Finding the biaxial strain in the (001) plane at which Al8Ga2Sb5AsP4 (C2) has a desired volume per atom

The aim was to find the biaxial strain in the (001) plane at which Al8Ga2Sb5AsP4 (C2) attained a volume per atom of 24.849 Å³ within 0.010 Å³. Calculations were performed with CHGNet 0.3.0 in the chgnet package. Only the settings -1, 0, +1 and +2 % were available for the calculations.

The starting point was +2 %, with a result of 25.139 Å³. The value obtained so far was too high. Since stretching a crystal usually gives it more volume, the search moved to +1 %, which gave 25.068 Å³.

Continuing in the same direction beyond the last setting, a run at 0 % gave 24.930 Å³. A linear estimate based on the last two runs gave about −0.6 %, and the next calculation was made at the nearest setting, −1 %. It gave 24.849 Å³. This value fell within the tolerance, so the search was concluded after four runs.

The runs were performed in the sequence given in the following table.

| strain (%) | volume per atom (Å³) |
|---|---|
| 2 | 25.139 |
| 1 | 25.068 |
| 0 | 24.930 |
| −1 | 24.849 |